**Which of the crystals of space group C2/m that contain sulfur has the wanted Young's modulus**

This entry searches 12 crystals of space group C2/m that contain sulfur for a Young's modulus of 49.32 GPa, within 1.00 GPa. Each candidate is calculated in turn with PET-MAD-S 1.6+D3(BJ) in UPET 0.3.1.

For each candidate, the formation energy is known from earlier calculations. The values follow.

| candidate | formation energy (eV/atom) |
|---|---|
| Li2LaBiS4 | -1.5718 |
| Sb4Te3S3 | -0.1915 |
| Zn2Cd2SiGeS8 | -0.6678 |
| Bi2Sb2Se5S | -0.3771 |
| Ga3Te2S | -0.5327 |
| Li2InBiS4 | -1.0673 |
| Li2ScBiS4 | -1.5306 |
| Nb2Sn3S10 | -0.8167 |
| Bi4Te2Se3S | -0.4176 |
| Sn3Se2S4 | -0.5392 |
| NaIn2AgS4 | -0.8743 |
| Bi6Te3Se4S2 | -0.3664 |

The choice is guided by earlier results for crystals of space group C2/m that contain sulfur. In these, a higher formation energy mostly comes with a lower Young's modulus. Starting with NaIn2AgS4 gives 57.66 GPa. This is too high. A crystal with a higher formation energy is next: Sn3Se2S4, with -0.5392 eV/atom. It gives 51.04 GPa. Linear estimate from the last two results: formation energy of about -0.4521 eV/atom. Nearest remaining candidate: Bi4Te2Se3S, at -0.4176 eV/atom. Result: 48.68 GPa. The crystal meets the target. No further candidates are needed.